# Screening crystals of space group Cm by their band gap

Our question is which of 12 crystals of space group Cm has a band gap equal to 0.49 eV, within a tolerance of 0.05 eV. We answer it by calculating one candidate at a time, with PBE+D3 in GPAW 26.7.0. The geometry of each crystal was fixed in advance by a relaxation with PBE+D3(BJ).

We already know the mean atomic mass of all candidates. It is listed below.

| candidate | mean atomic mass (u) |
|---|---|
| GaIn2Se2S | 82 |
| In2SbBr | 108 |
| MgSn3O4 | 56 |
| HgPBr | 104 |
| BeSnS2 | 48 |
| BiSbTe2S | 124 |
| Al2SbBr | 64 |
| BiSb3Te6 | 134 |
| In6Se5S | 93 |
| Al2GaInSe6 | 71 |
| Ga2TeSe | 87 |
| Ga2SbBr | 85 |

Earlier results for crystals of space group Cm show that those with a higher mean atomic mass mostly have a smaller band gap. We use this trend to guide our choice.

1. We begin with HgPBr. Its band gap comes out as 0.00 eV.
2. Because this is too low, the next run is for Al2GaInSe6, a crystal with a lower mean atomic mass (71 u). It yields 0.52 eV.

Since the value lies within the tolerance, this is the crystal we set out to find. In total the search required two runs.